**Searching crystals of three elements for a target density**

We search 11 crystals of three elements for a density of 3.00 g/cm³, with a tolerance of 0.10 g/cm³, calculating one candidate at a time with PET-OMat-S+D3(BJ) in UPET. The following table gives the known mean atomic mass for each candidate.

```
candidate,mean atomic mass (u)
GaAlP2 (I-42d),39.7
KSnI3 (cubic perovskite),107.7
Al3InN4 (Cmmm),31.5
Si2GeN4 (spinel),26.4
NaNO2 (Imm2),17.2
Al3Se2S (Cm),45.2
Hf3Si3N8 (Imm2),52.3
NbCl3O (P-42_1m),43.1
Sn2Se3S (P-3m1),84.4
ScHO2 (Cmc2_1),19.5
Y3TaO7 (Cmcm),50.9
```

Among crystals of three elements, a higher mean atomic mass has mostly gone with a higher density in earlier results. This helps us decide which candidate to try.

First, Sn2Se3S is calculated, giving a density of 5.65 g/cm³.

The value lies above the target, and the next choice is therefore NbCl3O, with a lower mean atomic mass of 43.1 u. Its result is 3.05 g/cm³.

This crystal meets the requirement, so no further candidates need to be checked.